**In-plane stress of C (diamond) as a function of biaxial strain in the (111) plane**

This section finds, by PBEsol calculations in Quantum ESPRESSO 7.5, the biaxial strain in the (111) plane at which the in-plane stress of C (diamond) comes within 1.00 GPa of 5.78 GPa. Calculations are available only at -1, -0.5, +0.5 and +1 %.

The first run, at +1 %, gives 12.20 GPa. It is known that more stretching needs more tensile stress. As the value so far is too high, the search continued with +0.5 %. The result was 6.24 GPa. This satisfies the tolerance for the target value 5.78 GPa, and the search ends after two runs.